For Hf2Mo2CN (Cmmm), we vary the biaxial strain in the (010) plane and calculate the mean nearest-neighbour distance with PBEsol in VASP until it meets 2.140 Å, within 0.002 Å. Only the settings 0, +1, +2 and +3 % are available for runs.

We start at +3 % and obtain 2.168 Å. Because stretching a crystal usually moves its atoms apart, a result that is too high points to +1 % as the next setting. That run gives 2.139 Å. This lies within the tolerance of the target, so the search ends here.